For Al5GaSb4P2 (Cm), we search for the strain along [010] under uniaxial stress that gives a volume per atom of 26.256 Å³ within 0.040 Å³. The calculations use PBEsol in VASP. The available settings are 0, +1.5, +3 and +4.5 %, and no others.

We start at +3 % and obtain 26.339 Å³. The current result is too high. It is known that stretching a crystal usually gives it more volume. The search accordingly steps to 0 %, where the value becomes 25.976 Å³. The target lies between the results at 0 % and +3 %, so we try +1.5 %, which lies between them, and obtain 26.163 Å³. No available setting meets the target. The neighbours +1.5 % and +3 % bracket 26.256 Å³, yet both miss it by more than the tolerance. +3 % comes closest, at 26.339 Å³, and linear interpolation places the target near +2.3 %.